This search varies the share of O replaced by F for MgO (rock salt). The target lattice parameter a is 4.261 Å, within 0.004 Å. Each run is a calculation with PBEsol in Quantum ESPRESSO. Runs are possible only at 0, 3.7, 6.25 and 12.5 %.

Start at 0 %. The run gives 4.215 Å. The value from the first run is too low. That run used an extreme setting, so only one direction is left. We take 6.25 % next. The result is 4.263 Å. The result is close enough to the target. No further run is needed. Interpolating between runs, the setting for exactly 4.261 Å is about 5.99 %.